**Finding the pressure that gives Ti6Ga16Ni7 (Fm-3m) a target density**

Task: find the pressure at which the density of Ti6Ga16Ni7 (Fm-3m) reaches 7.283 g/cm³, within 0.020 g/cm³. Each run calculates the density with PET-OMat-S in UPET. Only the settings 0, 1.5, 3, 4.5 and 6 GPa are available for runs.

Starting at 3 GPa, the result is 7.376 g/cm³.

The value is too high, and pressure raises the density. The next setting is therefore 1.5 GPa, with a result of 7.293 g/cm³. The tolerance is met, which completes the search after two runs.